Question: which biaxial strain in the (010) plane gives MnCo4W3P4 (Pm) a net spin moment per atom of 0.272 μB, within 0.007 μB? It is answered by runs with PBEsol in Quantum ESPRESSO 7.5. Only the following settings are available: -1.6, -0.8, 0, +0.8 and +1.6 %.

The first run, at +1.6 %, gives 0.318 μB.

At the outermost setting the value was already too high. The remaining settings therefore all lie on one side, and +0.8 % comes next, giving 0.299 μB.

Drawing a straight line through the last two results puts the target at about -0.34 %, so 0 % is run next and gives 0.271 μB.

The search therefore ends here, after three runs, with a result close enough to 0.272 μB.